The question is which of 15 crystals that contain magnesium has a minimum direct gap of 1.21 eV, within 0.10 eV. The minimum direct gap was calculated for one candidate at a time, with PBE in Quantum ESPRESSO 7.5.

The formation energy of each candidate is known from earlier calculations and is listed below.

| candidate | structure | formation energy (eV/atom) |
|---|---|---|
| MgCd4TeS4 | I-4m2 | −0.7352 |
| MgZn6Se7 | R3m | −0.7770 |
| Mg3Zn2CdSe6 | P3m1 | −0.9462 |
| MgMoPb2O6 | I4/m | −1.8046 |
| Mg2HfTiO6 | Pmm2 | −2.7967 |
| BaMgTeSe | R3m | −1.3833 |
| Mg3SO2 | P-3m1 | −2.0541 |
| MgHf2CdO6 | R3 | −2.8323 |
| MgZnPbS3 | Imm2 | −0.7422 |
| MgPbTeSe | R3m | −0.7179 |
| Mg3ZnO4 | I4/mmm | −2.3415 |
| YMg2VO6 | Cc | −2.6865 |
| BaMgSe2 | R-3m | −1.5511 |
| MgZn2S3 | P3m1 | −1.0195 |
| Mg2Sn3O8 | P6_3mc | −1.8759 |

Earlier results for crystals that contain magnesium show that those with a higher formation energy mostly have a smaller minimum direct gap, and this is used to guide the choice of candidates.

Starting with MgZn2S3, the result is 2.23 eV. That is too high, so the next candidate should have a higher formation energy: MgPbTeSe, at −0.7179 eV/atom. It gave 0.95 eV. A linear estimate from the last two points places the target near a formation energy of −0.7792 eV/atom. The closest remaining candidate is MgZn6Se7, at −0.7770 eV/atom, which yielded 1.23 eV. This is the crystal in question, and the search ends after three runs.